Finding the biaxial strain in the (100) plane that gives PbZrO3 (Amm2) a set volume per atom

VASP calculations with PBEsol guide the search. The target is a volume per atom of 14.5 Å³ for PbZrO3 (Amm2), within 0.1 Å³. We vary the biaxial strain in the (100) plane. We restrict the search to the settings we can compute, which are -3, -1.5, 0, +1.5 and +3 %.

At +3 % the calculation gives 15.0 Å³. Our current result is too high. Because stretching a crystal usually gives it more volume, we choose +1.5 % next. That run gives 14.8 Å³.

The direction is right, the step too short. At 0 % the result is 14.5 Å³. The result is within the tolerance, so no further run is needed.